## Finding the pressure that gives In2Ag4SnSb (Pmm2) its target density

This memo tracks a search: for In2Ag4SnSb (Pmm2), what pressure brings the density to 8.76 g/cm³ within 0.04 g/cm³? Each run uses MACE-MPA-0 in MACE. For this study, runs are limited to 0, 1.5, 3, 4.5 and 6 GPa, with nothing in between.

We start at 0 GPa and get 8.32 g/cm³. So far the result is too low. We know that pressure raises the density, so that points to 3 GPa as the next setting. It gives 8.76 g/cm³. Good enough: it is inside the tolerance band around 8.76 g/cm³, so no further runs are needed.